Using r2SCAN in VASP 6.6.1, we determine at which share of Cd replaced by Be the lattice parameter a of CdSe (wurtzite) comes to 4.343 Å, within 0.010 Å. The runs were limited to 0, 5.56, 12.5 and 25 %, and any answer has to be chosen from among these settings.

The search starts at 25 %, and the value there is 4.149 Å. Run one used an extreme setting and fell short of the target. With only one direction left to try, 5.56 % came next and gave 4.301 Å. Drawing a straight line through the last two points gives about 0.2 % for the target. The nearest setting we can use is 0 %. It gives 4.343 Å. With 4.343 Å at 0 %, the target is met, and we stop after three runs.

The following table gathers the runs from the text above, kept in the order in which they were done.

```
share replaced (%)	a (Å)
25	4.149
5.56	4.301
0	4.343
```